### A crystal with a chosen density of states near the Fermi level from among films with (001) faces that contain germanium

This search covers 10 films with (001) faces that contain germanium and targets a density of states near the Fermi level of 0.58 states/eV per atom within 0.02 states/eV per atom. The density of states near the Fermi level is calculated for each candidate in turn, with PBEsol in VASP. From earlier calculations, the candidates have the following values of mean nearest-neighbour distance.

\begin{tabular}{lrrr}
\hline
candidate & crystal structure & film & mean nearest-neighbour distance (Å) \\
\hline
NbGe2(001) & I4/mmm & 12.7 Å & 2.6676 \\
Al2Ru2Ge(001) & – & 14 Å, Ge at the surface & 2.5394 \\
CoRuSiGe(001) & P2\_1 & 4.7 Å & 2.3183 \\
Ta3Si5Ge(001) & C2 & 19.8 Å & 2.5709 \\
NiRuGe2(001) & P2\_1/m & 12.6 Å & 2.3724 \\
Al3Au4Ge(001) & – & 12 Å, Ge at the surface & 2.5745 \\
WMo2Ge(001) & – & 10 Å, Ge at the surface & 2.6560 \\
Re2SiGe(001) & P2\_1 & 9.7 Å & 2.4246 \\
PtGe(001) & Pnma & 9.1 Å & 2.4853 \\
TiSiGe(001) & P2/c & 8.4 Å & 2.5184 \\
\hline
\end{tabular}

Among films with (001) faces that contain germanium, a larger mean nearest-neighbour distance has mostly gone with a lower density of states near the Fermi level in earlier results. We use this to pick candidates.

Starting with CoRuSiGe(001), we obtain a density of states near the Fermi level of 0.92 states/eV per atom. The value is above the target. The next candidate should have a larger mean nearest-neighbour distance. TiSiGe(001) has 2.5184 Å, and it gives 0.58 states/eV per atom. The search ends here, since this crystal is the one that matches 0.58 states/eV per atom.